Finding the pressure at which HfTiO4 (Pmmn) attains a target density

Calculations with UPET 0.3.1 at the PET-MAD-S 1.6 level were used to find the pressure for which the density of HfTiO4 (Pmmn) lies within 0.1 g/cm³ of 7.6 g/cm³. Only a fixed set of settings could be run, namely 0, 5, 10, 15 and 20 GPa.

A first run at 15 GPa resulted in 8.2 g/cm³.

The last result was too high, and because pressure raises the density, the following run used 10 GPa. It returned 8.0 g/cm³.

A straight line through the last two runs reaches the target at about 0.0 GPa. The nearest available setting is 0 GPa, and it gave 7.6 g/cm³.

Since this value lies within the tolerance, no further runs were needed, and the search took three runs in total.